We search 11 crystals of the NiAs type for a lattice parameter a of 3.7715 Å within 0.0300 Å. The lattice parameter a of each candidate is calculated separately with r2SCAN in the unnamed code.

The mean atomic mass of each candidate is already known and is listed below.

```
candidate  mean atomic mass (u)
PbTe                      167.4
PdTe                      117.0
PdPb                      156.8
GaAs                       72.3
AuSi                      112.5
CrTe                       89.8
LaAs                      106.9
GaSn                       94.2
FeS                        44.0
SnPb                      163.0
MgSe                       51.6
```

For crystals of the NiAs type, earlier results link the mean atomic mass to the lattice parameter a. Those with a higher mean atomic mass mostly have a larger lattice parameter a. The search makes use of this trend. The search starts with SnPb, which gives 4.4782 Å. This result is too high, so the next candidate should have a lower mean atomic mass. It is CrTe, with a mean atomic mass of 89.8 u, and gives 4.1270 Å. Too high a result calls for a lower mean atomic mass. The candidate MgSe, at 51.6 u, gives 3.8462 Å. The value lies above the target. The next choice is FeS, with a lower mean atomic mass of 44.0 u. It gives 3.3331 Å. By the search rule and the results so far, the wanted crystal should have a mean atomic mass from 44.0 u to 51.6 u. Among the untried candidates, none has a mean atomic mass in this range. The search therefore ends here. The closest result is 3.8462 Å, obtained for MgSe.